Selecting among crystals of four elements by Debye temperature

The runs below search 12 crystals of four elements for one with a Debye temperature of 202 K, within 20 K. Candidates are taken in turn, and each is calculated with PET-MAD-S 1.6 in UPET.

The table below shows the volume per atom of every candidate, as known from earlier calculations.

| candidate | structure | volume per atom (Å³) |
|---|---|---|
| ZnCu2GeS4 | Aem2 | 18.574 |
| Ag2SbPS6 | Cm | 23.664 |
| Ba4CdHgSn2 | R-3m | 37.697 |
| Cs2TiAg2Se4 | P4_2/mcm | 30.604 |
| BaIn2AgIr | I4mm | 25.115 |
| Ba2Ag2BiAs | P-3m1 | 30.581 |
| K4GeCS6 | P-62m | 28.100 |
| Si3Ge2SnN8 | Pm | 11.882 |
| TaV2CN2 | P3m1 | 9.513 |
| NaLiTa2O4 | P-3m1 | 10.168 |
| B3SbAsP | P3m1 | 14.403 |
| AuPdSnSb | P3m1 | 21.905 |

Earlier results for crystals of four elements show that those with a larger volume per atom mostly have a lower Debye temperature, and this guided the choice of candidates. Calculating TaV2CN2 first yields a Debye temperature of 759 K. The result is too high. A crystal with a larger volume per atom is chosen next, namely Cs2TiAg2Se4, with 30.604 Å³, and the calculation gives 171 K. Drawing a straight line through the two most recent results places the target near a volume per atom of 29.492 Å³. The nearest remaining candidate is Ba2Ag2BiAs (30.581 Å³), which yields 204 K. This crystal is the one that was looked for, and the search stopped here.